Target: a density of 5.39 g/cm³ ± 0.10 g/cm³, among 14 crystals that contain selenium. Each density is calculated individually with MACE-MPA-0 in MACE. Known values of the mean atomic mass for the candidates:

| candidate | structure | mean atomic mass (u) |
|---|---|---|
| Mg2Cd4Se3S3 | P-3m1 | 69 |
| HgSe2 | Pa-3 | 120 |
| Zn4Hg4Te3SeS4 | P3m1 | 103 |
| Cu3Se2S | Cmcm | 63 |
| Zr4CuAuSe8 | F-43m | 90 |
| ScAgSe2 | I4_1/amd | 78 |
| PtWSe2S2 | Imm2 | 100 |
| GeSe2O6 | P2_1/c | 36 |
| BeAg2SnSe4 | I-4 | 82 |
| Zn2SnSe3 | Immm | 81 |
| MgZnCd2Se4 | P222_1 | 79 |
| GeBiSbSe4 | I-4m2 | 103 |
| DyTlTeSe | R3m | 143 |
| RhIr3Sb4Se4 | R3 | 124 |

Among crystals that contain selenium, a higher mean atomic mass has mostly gone with a higher density in earlier results. The search uses this to pick candidates.

The first candidate is HgSe2, with a density of 7.36 g/cm³. Since the value is too high, we choose BeAg2SnSe4, whose mean atomic mass is lower at 82 u. The result is 5.47 g/cm³. The search therefore ends here, with this crystal as the one sought.